Among 11 crystals that contain aluminium, we looked for a shear modulus of 42.24 GPa, within 4.00 GPa. The shear modulus was computed with PBEsol in the unnamed plane-wave code for one candidate at a time.

For each candidate, the formation energy is known from earlier calculations, as shown in the following table.

| candidate | structure | formation energy (eV/atom) |
|---|---|---|
| TiAl4Mo | C2/m | -0.318 |
| AlWAsC | P3m1 | 0.350 |
| Al2In3P5 | Imm2 | -0.351 |
| ThAl3 | P6_3/mmc | -0.387 |
| TaAlO4 | Pnc2 | -2.963 |
| Sc6AlN7 | C2/m | -1.920 |
| AlNiRuMo | P4mm | -0.306 |
| AlGaO3 | R3c | -2.508 |
| Al2GaInSb4 | R3m | -0.095 |
| Al2CuAg | P3m1 | -0.018 |
| TaAl6W | Cmmm | -0.214 |

Earlier results for crystals that contain aluminium show that those with a higher formation energy mostly have a lower shear modulus. We used this to guide the choice.

The first calculation, for Al2In3P5, gives 37.05 GPa.

The value is too low. The next candidate, ThAl3, has a lower formation energy of -0.387 eV/atom and gives 43.95 GPa.

The result is within the tolerance, so the search ends with this crystal after two runs.